Which of 8 crystals that contain selenium has a band gap of 3.770 eV, within 0.100 eV? The band gap is calculated for one candidate at a time with DD-RSH-CAM in VASP 6.6.1. The crystal structures had been relaxed with r2SCAN+D3(BJ) before these calculations.

The following table gives the mean atomic mass, already known, for each candidate.

| candidate | structure | mean atomic mass (u) |
|---|---|---|
| In4Se3S | P1 | 91.0 |
| Bi4Te4SeS | P2/m | 145.7 |
| BeSe | P-3m1 | 44.0 |
| SnH20Se2C8Cl4 | P2_1/c | 15.3 |
| Bi2SeO5 | Aem2 | 72.1 |
| Se2C | Pnma | 56.7 |
| SeCO | R3m | 35.7 |
| Se2C | R-3c | 56.7 |

The choice follows a trend from earlier results for crystals that contain selenium: where the mean atomic mass is higher, the band gap is mostly smaller. The first candidate is SeCO, with a band gap of 7.053 eV. To bring the value down, the next choice has a higher mean atomic mass: In4Se3S, with 91.0 u, giving 1.760 eV. Drawing a straight line through the last two points gives a mean atomic mass of about 70.0 u for the target. Bi2SeO5, with 72.1 u, is the nearest remaining candidate and gives 4.950 eV. No untried candidate has a mean atomic mass between 72.1 u and 91.0 u, which is where the results and the search rule place the wanted crystal. The search therefore stops here. Of all results, the one for Bi2SeO5 came closest, with 4.950 eV.